## Finding the share of Zr replaced by Ti that gives YZr2Hf (Pmm2) a chosen lattice parameter a

The target is a lattice parameter a of 3.214 Å for YZr2Hf (Pmm2), with a tolerance of 0.006 Å. Runs with PBE in Quantum ESPRESSO 7.5 are made at different values of the share of Zr replaced by Ti until it is met. Calculations are available only at 0, 25, 50, 75 and 100 %.

The first setting tried is 100 %. It gives 3.178 Å. The first run used an extreme setting, and its value was too low. Only settings on one side therefore remain. The next run uses 50 %. It gives 3.238 Å. A linear estimate based on the two most recent runs gives about 70 %. The nearest setting available is 75 %, and the result there is 3.215 Å. This result is within the tolerance. No further run is needed.